I want the thickness of a film with (110) faces at which CdSe (zinc blende) has a band gap of 1.976 eV, to within 0.040 eV. The runs are HSEsol calculations in VASP. Before these calculations I had relaxed all crystal structures with PBE. The settings available to me are 4.4, 6.6, 8.8 and 11 Å, and no others.

Run 1, at 8.8 Å, gives 2.155 eV. The value is above the target, but one point is not enough to know which way to go. At 11 Å I get 2.004 eV. That is within the tolerance, so I stop here after two runs.